The aim was to identify, among 13 crystals that contain carbon, a crystal whose effective hole mass equals 3.4 mₑ to within 0.1 mₑ. Calculations at the HSE06+D3(BJ) level were run with the unnamed plane-wave code for one candidate at a time. Structural relaxation had been performed with r2SCAN+D3(BJ) before the calculations reported here.

The candidates are listed below together with their band gap, taken from earlier calculations.

```
candidate               band gap (eV)
H3Se2C4NO (P-1)                   1.3
CO2 (Pnma)                        8.5
CdH6C2 (P2_1/c)                   4.9
SnH20Se2C8Cl4 (P2_1/c)            3.7
H2C7O6 (P-1)                      3.1
ZnH6C2 (P2_1/c)                   5.5
CS2 (Pnma)                        3.7
Te2C (Pnma)                       1.2
H3C4S2NO (P-1)                    1.8
H2Se6C7 (P-1)                     1.7
TeH8C13 (P2/c)                    2.8
Se2C (Pnma)                       2.8
H2C9S2I2N2 (P-1)                  2.1
```

Among crystals that contain carbon, a larger band gap has mostly been found together with a larger effective hole mass in earlier results. The choice of the next candidate is guided by this. Se2C was calculated first, yielding an effective hole mass of 1.1 mₑ. The value falls short of the target. Accordingly, ZnH6C2, whose band gap is larger at 5.5 eV, was calculated next and yielded 1.7 mₑ. Since the last result was too low, a candidate with a larger band gap was taken. For CO2 (8.5 eV), 3.5 mₑ was obtained. This crystal meets the tolerance and is recorded as the result of the search, which required three runs.